Looking through crystals that contain aluminium for the right maximum zone-centre phonon frequency without LO shift

Among 9 crystals that contain aluminium, we looked for a crystal whose maximum zone-centre phonon frequency without LO shift came to 259.73 cm⁻¹, to within 10.00 cm⁻¹, running MACE-MPA-0 in MACE for one candidate at a time. The mean atomic mass of every candidate was already known and was listed as follows.

```
candidate	mean atomic mass (u)
Al10Co3PtRh (Pm)	49.6
Al5Cu (P2/m)	33.1
AlCo2Ag (P-6m2)	63.2
Al4BiSb3 (Pmm2)	85.3
AlCdNiCu (F-43m)	65.4
ZrHfAlN3 (P3m1)	56.5
Al4Sb3As (P-43m)	68.5
AlGaAg2O4 (P-6m2)	47.1
ScAlInN3 (P3m1)	38.1
```

Among crystals that contain aluminium, earlier results showed a higher mean atomic mass mostly going with a lower maximum zone-centre phonon frequency without LO shift, and that guided which candidate we picked.

The first candidate was Al10Co3PtRh, and its maximum zone-centre phonon frequency without LO shift came out as 388.51 cm⁻¹. That was too high, so the next crystal had a higher mean atomic mass. It was AlCo2Ag, with 63.2 u, and it gave 285.64 cm⁻¹. Joining the last two results with a straight line, we put the target at a mean atomic mass of roughly 66.6 u. We took AlCdNiCu, the closest one left at 65.4 u, and got 258.48 cm⁻¹. That result met the target, and we were done after three runs.